### Finding the biaxial strain in the (001) plane that gives WMoSb2P2 (Cm) the wanted in-plane stress

For WMoSb2P2 (Cm), we search for the biaxial strain in the (001) plane that gives an in-plane stress of 4.5 GPa within 0.5 GPa, calculating each setting with MACE-MPA-0 in MACE. Keep in mind that calculations are available only at -2.4, -1.2, +1.2 and +2.4 %, so the answer has to be one of these settings.

At +1.2 %, the first calculation yields 2.4 GPa. So far the result is too low. Recall that more stretching needs more tensile stress. Following that, we try +2.4 % next and obtain 4.8 GPa. The result lies within the tolerance, and we are done. The exact target of 4.5 GPa would lie at about +2.25 %, according to an interpolation between the runs.